### Adjustment of the biaxial strain in the (11-20) plane to reach a chosen strain normal to the plane for TiRu6Mo (P-6m2)

Target: a strain normal to the plane of −0.92 % for TiRu6Mo (P-6m2), within 0.20 %. The setting varied is biaxial strain in the (11-20) plane, and each run is carried out with PET-MAD-S 1.6 in UPET 0.3.1. Only the settings -1.6, -0.8, +0.8 and +1.6 % are available for runs in this workflow.

At +1.6 %, the initial run yields −1.64 %. Because a crystal that is stretched in a plane usually gets thinner across it and the current value is too low, the workflow selects +0.8 % as the next setting. It returns −0.89 %.

The result is close enough to −0.92 %, and the search stops here after two runs. An interpolation between the runs puts the exact target of −0.92 % at roughly +0.832 %.